## Matching a wanted density within crystals of space group R3

Which of 14 crystals of space group R3 has a density of 6.637 g/cm³, within 0.080 g/cm³? We answer this one candidate at a time. Each calculation uses SevenNet-0+D3(BJ) in SevenNet. The mean atomic mass is known for all candidates. The table gives it.

| candidate | mean atomic mass (u) |
|---|---|
| AlIn6Sb7 | 112.02 |
| ScGaIn2O6 | 44.03 |
| LaYAlGaO6 | 42.05 |
| In6BSb7 | 110.86 |
| Mg2ZrSiO6 | 26.39 |
| ScIn3O6 | 48.54 |
| Mg2SiSnO6 | 29.14 |
| ScAlGaInO6 | 35.25 |
| AlIn3O6 | 46.74 |
| Y2AlGaO6 | 37.05 |
| Mg2HfGeO6 | 39.57 |
| Li2TaNbO6 | 38.37 |
| Sc3AlO6 | 25.78 |
| Al2GaInO6 | 33.45 |

Among crystals of space group R3, a higher mean atomic mass mostly goes with a higher density. Earlier results show this. We use it to pick the next candidate.

The first candidate is ScGaIn2O6. Its density comes out as 6.141 g/cm³.

The value falls short of the target. We pick a higher mean atomic mass. AlIn3O6 has 46.74 u and yields 6.586 g/cm³.

This crystal is the one we were looking for. The search ends.